Identifying a crystal with a specified maximum zone-centre phonon frequency without LO shift among crystals that contain carbon

Which of 11 crystals that contain carbon has a maximum zone-centre phonon frequency without LO shift of 447 cm⁻¹, within 10 cm⁻¹? Candidates are calculated one at a time with revPBE in SIESTA.

Values of the mean nearest-neighbour distance from earlier calculations are available for the candidates and are summarised below.

| candidate | structure | mean nearest-neighbour distance (Å) |
|---|---|---|
| SiC | P6_3mc | 1.90 |
| TaGaC2 | P6_3mc | 2.04 |
| Ti3AlC | Pm-3m | 2.28 |
| HfTaC2 | P4/mmm | 2.28 |
| Sc3AlC | Pm-3m | 2.46 |
| Mn3AlC | Pm-3m | 2.08 |
| SnCO4 | I-4 | 1.52 |
| TaC | rock salt | 2.25 |
| Ta2NbC3 | P-6 | 2.17 |
| TiTaC2 | P4/mmm | 2.21 |
| Ge3C | P-4m2 | 2.22 |

Earlier results for crystals that contain carbon show that those with a larger mean nearest-neighbour distance mostly have a lower maximum zone-centre phonon frequency without LO shift. This was used to guide the choice.

Mn3AlC is calculated first. Its maximum zone-centre phonon frequency without LO shift is 713 cm⁻¹. The value exceeds the target. Next is Sc3AlC, whose mean nearest-neighbour distance is larger, at 2.46 Å. The result is 445 cm⁻¹. The search ends here, as this crystal fits the target. In total, two runs were made.